At which share of Si replaced by Ge does the mean nearest-neighbour distance of SiO2 (Fd-3m) come to 1.6295 Å, within 0.0020 Å? The search answers this with MACE-MPA-0 calculations in MACE 0.3.16. Calculations are available only at 0, 25, 50, 75 and 100 %.

Run 1 is at 50 % and gives 1.6355 Å.

The result is too high. A single run cannot show the direction. The next run is at 25 %, and it gives 1.6249 Å.

25 % and 50 % are neighbouring settings. The target of 1.6295 Å lies between their results. Neither result is within the tolerance. The closer one is 25 %, with 1.6249 Å. A straight line between the two results reaches the target at about 36 %.